So, for PtMo3 (Pm-3n): which pressure brings its mean nearest-neighbour distance to 2.5530 Å, to within 0.0030 Å? We'll work it out with r2SCAN, using GPAW. The runs are limited to 0, 5, 10 and 20 GPa, with nothing in between.

We start at 0 GPa and get 2.5684 Å. The value so far is too high, and we know that pressure usually brings the atoms closer together. That points us to 5 GPa, which gives 2.5535 Å. That's within the tolerance of the target, so we can stop here.